Among 10 crystals of three elements, I searched for the one whose density is 10.276 g/cm³, with a tolerance of 0.200 g/cm³. I calculated the density for each candidate in turn using PBEsol in the unnamed code.

The table below lists the mean atomic mass of each candidate, which was already known.

| candidate | mean atomic mass (u) |
|---|---|
| TbCuAs2 (P4/nmm) | 93.08 |
| TiNbGe2 (Amm2) | 71.51 |
| ZnRh2O4 (spinel) | 47.89 |
| AlNiAg2 (F-43m) | 75.35 |
| MnNiSb6 (C2/m) | 105.52 |
| Al3InN4 (P3m1) | 31.47 |
| InPd2Sn (P4/mmm) | 111.59 |
| Sc2AlN3 (C2/c) | 26.49 |
| LuSc2F9 (Cmmm) | 36.32 |
| YCo2Pb2 (I4/mmm) | 124.23 |

Earlier results for crystals of three elements show that those with a higher mean atomic mass mostly have a higher density. I used this to guide my choice. For ZnRh2O4, the first candidate, I got a density of 7.275 g/cm³. Since the result was below the target, I moved to a higher mean atomic mass and tried TbCuAs2 (93.08 u), which gave 8.625 g/cm³. To bring the result up, I went to InPd2Sn, which has a higher mean atomic mass (111.59 u). Its result was 10.152 g/cm³. That meets the target of 10.276 g/cm³ within the tolerance, so this is the crystal I wanted, found after three runs.